Screening crystals that contain chlorine for a target density

In this exercise, we search 14 crystals that contain chlorine for one with a density of 3.84 g/cm³, to within 0.07 g/cm³. Each candidate is calculated separately with LAK in VASP.

For every candidate, the mean atomic mass is known in advance. Here are the values:

```
candidate                   mean atomic mass (u)
TiNbCl6 (Fm-3m)                            44.18
RbCl (rock salt)                           60.46
K2GeSnCl6 (Pm)                             48.22
Rb2ClF (P4/mmm)                            56.35
PbCl2 (P4_2/mnm)                           92.70
Cs2NaAlCl6 (Fm-3m)                         52.85
SrCl2 (fluorite)                           52.84
CsCdBr2Cl (P4/mmm)                         88.12
Cs2NaYCl6 (Fm-3m)                          59.04
CaCl2 (Pnnm)                               36.99
Sr2NCl (R-3m)                              56.17
Cs2AgBiCl6 (Fm-3m)                         79.54
BaCl2 (P-62m)                              69.41
NaCdCl3 (cubic perovskite)                 48.35
```

Earlier results tell us something useful here: among crystals that contain chlorine, the density is mostly higher when the mean atomic mass is higher. The choice of candidates follows this trend.

Our first run is for TiNbCl6, which gives 2.56 g/cm³. The result is below the target. We therefore pick a crystal with a higher mean atomic mass, BaCl2 (69.41 u), and get 3.81 g/cm³. The result is within the tolerance, and this crystal is the one the search was after.